# Finding the biaxial strain in the (11-20) plane that gives YCd2 (P6/mmm) a chosen volume per atom

The question is this. At which biaxial strain in the (11-20) plane does the volume per atom of YCd2 (P6/mmm) reach 25.12 Å³, within 0.08 Å³? We answer it with calculations using PBE in GPAW. Only a fixed set of settings can be run: 0, +1.5, +3 and +4.5 %.

The first run, at 0 %, gives 24.56 Å³. Here the result is too low. Since stretching a crystal usually gives it more volume, we can tell where to look rather than guess. The next run uses +3 %, and it yields 25.62 Å³.

Following the straight line through the last two runs leads to about +1.6 %. So the next run is at +1.5 %, which yields 25.09 Å³. That value is near enough to the target, so we stop after three runs.